# Biaxial strain in the (10-10) plane and the minimum direct gap of ZnAlAsS (R3m)

We seek the biaxial strain in the (10-10) plane that brings the minimum direct gap of ZnAlAsS (R3m) to 2.140 eV, within 0.020 eV, using HSE06 calculations in VASP. The crystal structures were relaxed beforehand with r2SCAN. Only the settings 0, +1, +2 and +3 % are available for calculation.

Run 1 (0 %): 2.279 eV.

Since the first run already sat at an end of the range and came out too high, every remaining candidate lies on one side of it. Next: +1 %. Result: 2.142 eV.

The result lies within the tolerance around the target 2.140 eV. The search stops after two runs.